The aim here is to find the shear strain between [11-20] and [1-100] at which the mean nearest-neighbour distance of GaAlN2 (R3m) reaches 1.902 Å, within 0.001 Å. The calculations use PBEsol in VASP 6.6.1. Calculations were possible only at 0, +2.25, +4.5 and +6.75 %.

At 0 %, the first calculation gives 1.905 Å.

With the first run at an extreme setting and its value too high, every remaining setting lies on one side of it. Of these, we take +2.25 % next, and it gives 1.902 Å.

The result is within the tolerance, so the search is complete after two runs in total.